### A screen of crystals that contain nitrogen for a desired density

Among 8 crystals that contain nitrogen, the search is for a crystal with a density of 2.209 g/cm³, within 0.200 g/cm³, and the candidates are taken one by one and calculated with rVV10 using Quantum ESPRESSO 7.5.

For all candidates the mean atomic mass is known in advance, as the following table shows.

```
candidate,mean atomic mass (u)
HfN (rock salt),96
Al2B2AsN3 (P-6m2),24
MoN (wurtzite),55
AlB2N3 (Fmm2),15
B3PN2 (P6_3/mmc),15
B2AsN (P-4m2),28
ScInN2 (R-3m),47
YAl2InN4 (P-42m),39
```

The choice of candidates is guided by earlier results for crystals that contain nitrogen, in which the density is mostly higher where the mean atomic mass is higher. The first candidate is ScInN2, and its density is calculated to be 6.267 g/cm³. With the value too high, the next choice is AlB2N3, which has a lower mean atomic mass of 15 u and gives 2.396 g/cm³. It follows that this is the crystal being looked for, found after two runs.